Calculations with r2SCAN in the unnamed code, performed for one candidate at a time, were used to find which of 10 films that contain mercury has a band gap of 1.3 eV, within 0.1 eV. As a starting point, the following table gives the mean nearest-neighbour distance of each candidate from earlier calculations.

| candidate | crystal structure | film | mean nearest-neighbour distance (Å) |
|---|---|---|---|
| Th4AgHg(101) | – | 9 Å, Hg at the surface | 3.0960 |
| Zn3Hg2S5(11-20) | R3m | 7.8 Å | 2.3364 |
| KHgAs(11-20) | P6_3/mmc | 6.8 Å | 2.8067 |
| CdHg2Se2S(100) | Cmc2_1 | 6.4 Å | 2.5682 |
| ZnCd2Hg2S5(010) | Cm | 6.1 Å | 2.4125 |
| MgCdHg3S5(100) | Imm2 | 4.1 Å | 2.4434 |
| Mg2Hg2SeS3(11-20) | R3m | 4.2 Å | 2.3922 |
| AlAgHg2S4(100) | I-42m | 5.8 Å | 2.3046 |
| ZnHg2Te3(010) | Imm2 | 13.3 Å | 2.6999 |
| Hg2Pb3Te5(11-20) | – | 11 Å, Hg at the surface | 3.0209 |

For films that contain mercury, earlier results indicate that the band gap is mostly smaller where the mean nearest-neighbour distance is larger. This served as a guide in the search.

The first candidate, MgCdHg3S5(100), gives a band gap of 1.8 eV. With the value above the target, we turned to CdHg2Se2S(100), whose mean nearest-neighbour distance is larger at 2.5682 Å, giving 1.8 eV. Being too high, the value calls for a larger mean nearest-neighbour distance. For ZnHg2Te3(010), with 2.6999 Å, the result is 0.9 eV. With the results in hand and the search rule applied, the wanted crystal is expected to have a mean nearest-neighbour distance between 2.5682 Å and 2.6999 Å. Among the candidates not yet tried, none lies in that range, and the search therefore ends here. The closest value was found for ZnHg2Te3(010), namely 0.9 eV.